Aim: find the biaxial strain in its plane at which Sn3PbSe2S2 (single layer) has a band gap of 2.144 eV, within 0.010 eV, using PBE0@PBE in GPAW. Before these calculations, the crystal structures had been relaxed with PBEsol. The only available settings are -1.5, -0.75, 0, +0.75 and +1.5 %.

First run at 0 %: 2.272 eV. That is too high, and one run does not show which way to go, so a second run follows at -0.75 %: 2.199 eV.

A straight line through the last two runs reaches the target at about -1.32 %. The nearest available setting, -1.5 %, gives 2.147 eV. With this result inside the tolerance, the search is complete.